# The electron affinity of films with (110) faces compared with a target value

Which of 11 films with (110) faces has an electron affinity of 1.0 eV, within 0.1 eV? The electron affinity is calculated with HSE06@PBE in GPAW 26.7.0, one candidate at a time. Before these calculations, the structures had been relaxed with another method, PBEsol.

Previous calculations provide the band gap of each candidate. They are listed in the table below.

\begin{tabular}{lrrr}
\hline
candidate & crystal structure & film & band gap (eV) \\
\hline
CsBr(110) & CsCl type & 12.0 Å & 5.047 \\
InAlSb2(110) & I-42d & 9.0 Å & 1.274 \\
HfSiO4(110) & F-43m & 5.8 Å & 2.697 \\
BaPbTe2(110) & – & 10 Å, Pb at the surface & 1.249 \\
LiInSe2(110) & I-42d & 8.4 Å & 2.763 \\
SiSn(110) & zinc blende & 12.7 Å, H-capped & 1.511 \\
MgSiN2(110) & I-42d & 6.5 Å & 3.647 \\
LaSO(110) & Cmce & 8.0 Å & 2.978 \\
RbCl(110) & CsCl type & 11.0 Å & 5.535 \\
AlGa2Sb3(110) & C222\_1 & 5.8 Å & 0.641 \\
Na2PS3(110) & C2/m & 11.1 Å & 3.981 \\
\hline
\end{tabular}

To choose among the candidates, we use what earlier results for films with (110) faces show: a larger band gap mostly comes with a smaller electron affinity.

The first calculation, for LiInSe2(110), gives an electron affinity of 3.9 eV. The value is too high. A larger band gap should help, so RbCl(110) (5.535 eV) is next. Its result is 1.0 eV. This crystal meets the target of 1.0 eV, and the search stops after two runs.